## Tuning Na2LiCuSe2 (P-6m2) to a chosen mean nearest-neighbour distance by varying the biaxial strain in the (0001) plane

Using SIESTA with PW91, we search for the biaxial strain in the (0001) plane at which Na2LiCuSe2 (P-6m2) has a mean nearest-neighbour distance of 2.7014 Å, to within 0.0020 Å. Runs can be done at -1, -0.5, 0, +0.5 and +1 %, but not at any setting in between or beyond.

Our starting point is 0 %, which gives 2.6842 Å. So far the value is too low. Since stretching a crystal usually moves its atoms apart, the next setting to try is +1 %, which gives 2.7027 Å. That falls close enough to 2.7014 Å, and the search is done. Exactly 2.7014 Å would correspond to about +0.930 %, interpolating between the runs.